Task: set the biaxial strain in the (111) plane so that the band gap of PbTe (rock salt) is 0.573 eV, within 0.020 eV. Method: G0W0@PBE. Program: ABINIT. These calculations start from structures relaxed with another method, LDA. Only the settings 0, +0.8, +1.6 and +2.4 % can be computed.

Run 1 is at 0 %. It gives 0.877 eV. Run 1 was at an end of the available range. The value was too high. The search continues on the one remaining side. Setting +0.8 % gives 0.775 eV. A linear estimate from the last two runs gives about +2.38 %. The run is made at +2.4 %, the nearest setting. Result: 0.573 eV. This is within the tolerance. The search ends.

Below is the full list of runs, in the order they were carried out.

```
strain (%)	band gap (eV)
0	0.877
0.8	0.775
2.4	0.573
```